Target: a Drude plasma energy of 3.273 eV for NbN (NiAs type), to within 0.020 eV. Variable: biaxial strain in the (0001) plane. Calculations: PBEsol, VASP 6.6.1. Calculations are available only at -2, -1, 0, +1 and +2 %.

The first run, at 0 %, gives 3.497 eV. This is too high. The direction of the dependence is not yet known, so a second run is made at +2 %. It gives 3.713 eV. The straight line through the previous two results meets the target at roughly -2.1 %, so the next run is at -2 %, the closest setting available. It gives 3.259 eV. This is within the tolerance of the target, and the search ends.